For ScIn3O6 (R3), we search for the share of In replaced by Al that brings the elastic constant C44 to 63.6 GPa, allowing a deviation of 3.0 GPa. All runs use PBEsol in the unnamed code. Only the following settings are available for runs: 0, 33.3, 66.7 and 100 %.

A first calculation at 33.3 % yields 74.6 GPa. Too high, but a single point says nothing about the slope. We therefore run at 0 %, which gives 65.5 GPa. This result is close enough to the target of 63.6 GPa, and we stop here after two runs.